This search looked for the biaxial strain in the (0001) plane that brought the mean nearest-neighbour distance of Sc3GaO6 (R3) to 2.0062 Å, with a tolerance of 0.0020 Å, using r2SCAN in VASP. The workflow allowed runs at -2, -1, 0, +1 and +2 % and at no other settings.

Starting at 0 %, the calculated value was 2.0160 Å. The current value was too high, and stretching a crystal usually moves its atoms apart. Accordingly, -1 % was chosen as the next setting. Its run gave 2.0058 Å. With the result within the tolerance around the target of 2.0062 Å, the search was complete after two runs.